One candidate at a time, the defect formation energy is calculated with PBE in VASP 6.6.1 until one of 13 oxygen vacancies gives 6.6 eV within 0.1 eV. Candidates and their maximum shift of a host atom from prior calculations:

| candidate | crystal structure | defect | max. shift of a host atom (Å) |
|---|---|---|---|
| YAuO2 | P6_3/mmc | O vacancy, −1.5% biaxial strain in the (0001) plane, cell of 31 atoms | 0.849 |
| Mg4MnO5 | R-3m | O vacancy (site 3 of 3), cell of 39 atoms | 0.018 |
| LaAgO2 | R-3m | O vacancy, cell of 27 atoms | 0.411 |
| MgZnAl4O8 | Cm | O vacancy (site 4 of 8), cell of 27 atoms | 0.352 |
| Zn5CdO6 | Pmm2 | O vacancy (site 1 of 4), cell of 23 atoms | 0.441 |
| In2SiGeO7 | Cm | O vacancy (site 2 of 5), cell of 32 atoms | 0.683 |
| ZrTi2Pb3O9 | P4mm | O vacancy (site 1 of 6), cell of 29 atoms | 0.202 |
| SrIrO3 | Cmcm | O vacancy (4-fold site), cell of 29 atoms | 0.057 |
| CsClO4 | F-43m | O vacancy, cell of 23 atoms | 0.552 |
| Mn3Cd2O8 | P6_3mc | O vacancy (next to 1 Cd and 3 Mn), cell of 25 atoms | 0.326 |
| YTaO4 | P2/c | O vacancy (4-fold site), cell of 23 atoms | 0.099 |
| Na3VH6O7 | R3 | O vacancy (4-fold site), cell of 33 atoms | 0.259 |
| MgO | wurtzite | O vacancy, +2.25% biaxial strain in the (0001) plane, cell of 35 atoms | 0.099 |

The choice of candidate relies on earlier results for oxygen vacancies, in which a larger maximum shift of a host atom mostly came with a lower defect formation energy.

Starting with the O vacancy in YAuO2, the defect formation energy comes out as 3.6 eV. Being below the target, this result points to a crystal with a smaller maximum shift of a host atom. The O vacancy in LaAgO2, whose maximum shift of a host atom is 0.411 Å, gives 4.1 eV. Since the value is below the target, the O vacancy in SrIrO3 follows, with its smaller maximum shift of a host atom of 0.057 Å. It gives 3.5 eV. The value for the O vacancy in SrIrO3 went the wrong way. The maximum shift of a host atom is evidently not the only factor. A smaller maximum shift of a host atom should raise the result. Candidate the O vacancy in Mg4MnO5 (0.018 Å) gives 6.6 eV. The target was 6.6 eV, and this crystal meets it. Search stopped after four runs.